### The density of InGaZnO4 (R3m) as a function of strain along [11-20] under uniaxial stress, and where it hits the target

Target: a density of 6.443 g/cm³ for InGaZnO4 (R3m), with a tolerance of 0.005 g/cm³. The setting to vary is the strain along [11-20] under uniaxial stress, and the calculations use PBEsol in the unnamed code. We can only run the calculations at -4.5, -3, -1.5 and 0 %.

The search opens with a run at 0 %, which gives 6.382 g/cm³. So far the result is too low. We know that stretching a crystal usually lowers its density, so the next run uses −3 %. It gives 6.444 g/cm³. This meets the target of 6.443 g/cm³ within the tolerance. The search is complete.